For In2Cu (CdI2 type), the pressure giving a lattice parameter a of 3.3231 Å within 0.0050 Å is sought by calculation (PBE+D3(BJ), CP2K). Runs can be set up at 0, 1, 2 and 4 GPa. Intermediate settings are not possible.

Starting at 0 GPa, the result is 3.3484 Å. The value is too high. Pressure usually shortens the lattice parameters, so the search moves to 1 GPa, which gives 3.3246 Å. The target was 3.3231 Å, and this result is within tolerance. Done.